## Finding the thickness of a film with (100) faces that sets the electron affinity of Cd3Br4F2 (I4/mmm)

Task: find the thickness of a film with (100) faces at which Cd3Br4F2 (I4/mmm) has an electron affinity of 5.111 eV, within 0.030 eV. The runs use LDA in SIESTA. Runs are possible only at 4, 7.9, 11.9 and 15.8 Å.

The calculation at 7.9 Å comes first. It gives 4.743 eV.

Too low. One point cannot show the direction. We try 4 Å and get 4.693 eV.

The last step went the wrong way. The next run is at 15.8 Å, on the other side. It gives 5.249 eV.

Between 7.9 Å and 15.8 Å the target is crossed. The next setting is 11.9 Å. It gives 5.107 eV.

This is within the tolerance of the target value. We stop here after four runs.